Crystals that contain selenium screened by minimum direct gap

This search looked for a crystal among 9 crystals that contain selenium whose minimum direct gap came to 3.936 eV within 0.100 eV, calculating each candidate in turn with G0W0@PBE in VASP. Structural relaxation had been carried out earlier with a different method, PBEsol. The mean atomic mass was already known for every candidate, as listed below.

```
candidate   structure  mean atomic mass (u)
NaInCd2Se4      I-42m                    85
ZrTiPb2Se6         Cm                   103
RuSe2            Pnnm                    86
CuSbSeO           R3m                    70
RbMg2AsSe       I-4m2                    58
K2PdSe2          Immm                    69
Sr2PtSeO6        C2/m                    55
Na3CaYSe4       P-43m                    57
ZnCdTeSe          R3m                    96
```

The choice of candidates followed earlier results for crystals that contain selenium, in which a higher mean atomic mass mostly came with a smaller minimum direct gap.

1. Sr2PtSeO6 was calculated first and gave 4.178 eV.
2. The value lay above the target. RbMg2AsSe, with a higher mean atomic mass of 58 u, was calculated next and gave 1.536 eV.
3. The value lay below the target. Na3CaYSe4, with a lower mean atomic mass of 57 u, was calculated next and gave 4.157 eV.

After three runs, the search was closed with no crystal found. The guiding rule and the earlier results placed the mean atomic mass of the wanted crystal between 57 u and 58 u. No candidate left to try lay in this interval. The nearest value obtained was 4.157 eV, for Na3CaYSe4.